**Search over biaxial strain in the (0001) plane for a target maximum zone-centre phonon frequency without LO shift in ScAl3O6 (P-3m1)**

The aim is to determine the biaxial strain in the (0001) plane for which ScAl3O6 (P-3m1) attains a maximum zone-centre phonon frequency without LO shift of 799.4 cm⁻¹, within a tolerance of 4.0 cm⁻¹. The calculations are carried out in VASP with PBEsol. Calculations are available only at the following settings: -3, -2, -1 and 0 %.

The first run, at 0 %, gives 754.3 cm⁻¹.

At the extreme setting used first, the value was too low. This leaves only the settings on one side to be tried. The run at -2 % gives 800.5 cm⁻¹.

The deviation from the target is within the tolerance, and the search stops here.

If the runs are interpolated, a value of precisely 799.4 cm⁻¹ corresponds to a setting of approximately -1.95 %.